At which strain along [001] under uniaxial stress does the density of TiVCN (P4/mmm) reach 5.96 g/cm³, within 0.01 g/cm³? Calculations with GFN1-xTB in tblite answer the question. Calculations are available only at -2, -1, 0, +1 and +2 %.

At 0 %, the first calculation gives 5.90 g/cm³. So far the value is too low. It is known that stretching a crystal usually lowers its density, and this points to -1 % as the next setting. The calculation there gives 5.93 g/cm³.

On a straight line through the last two runs, the target falls at roughly -2.0 %. The next run is therefore at -2 %, which gives 5.96 g/cm³. The target is reached within the tolerance, and the search finishes here.